GaAlN2 (R3m): solving for the biaxial strain in the (11-20) plane that yields a given minimum direct gap

We want to find the biaxial strain in the (11-20) plane at which GaAlN2 (R3m) has a minimum direct gap of 3.94 eV, give or take 0.04 eV. The runs use HSE06@PBE in GPAW 26.7.0. Before these calculations, the crystal structures had been relaxed with PBEsol. You can choose from 0, +1, +2 and +3 %. Other settings cannot be run.

Our first setting is 0 %, which gives 4.02 eV.

With the first run at the end of the range already too high, every remaining candidate lies on one side. The workflow picks +1 % and obtains 3.82 eV.

The search ends without a match. The target 3.94 eV lies between the results for 0 % and +1 %, which are neighbouring settings, but neither result is within the tolerance. The closest is 0 %, with 4.02 eV. A straight line between the two results reaches the target at about +0.4 %.